Which of 12 films with (11-20) faces has an electron affinity of 3.812 eV, within 0.070 eV? The electron affinity is calculated one candidate at a time with PBE in GPAW 26.7.0. The following table gives the band gap of every candidate. The values come from earlier calculations.

| candidate | crystal structure | film | band gap (eV) |
|---|---|---|---|
| Li4CdP2(11-20) | R-3m | 8.7 Å | 1.055 |
| InSb(11-20) | wurtzite | 11.7 Å | 0.675 |
| ZnCdTeSe(11-20) | P3m1 | 6.5 Å | 1.765 |
| HgZnTe2(11-20) | P3m1 | 9.0 Å | 1.244 |
| Ge5Sn(11-20) | P3m1 | 8.4 Å, H-capped | 0.704 |
| GaAlAs2(11-20) | R3m | 10.1 Å | 0.841 |
| HfAl2CdO6(11-20) | P-3m1 | 5.1 Å | 2.390 |
| Ga2InAs3(11-20) | P3m1 | 6.3 Å | 0.450 |
| SrMg2N2(11-20) | P-3m1 | 7.3 Å | 0.663 |
| B2SbAs(11-20) | R3m | 7.2 Å | 0.444 |
| Ca2TeSe(11-20) | R-3m | 8.7 Å | 1.879 |
| NaYF4(11-20) | R-3m | 3.9 Å | 6.619 |

For films with (11-20) faces, a larger band gap mostly goes with a smaller electron affinity. The choice of candidate follows this.

1. A first calculation on HfAl2CdO6(11-20) gives 3.346 eV.
2. This is too low. A crystal with a smaller band gap is next: HgZnTe2(11-20), with 1.244 eV. It gives 4.019 eV.
3. A straight line through the last two results puts the target at a band gap of about 1.596 eV. Of those left, ZnCdTeSe(11-20) is nearest, with 1.765 eV. It gives 3.866 eV.

This is the crystal sought. The search ends after three runs.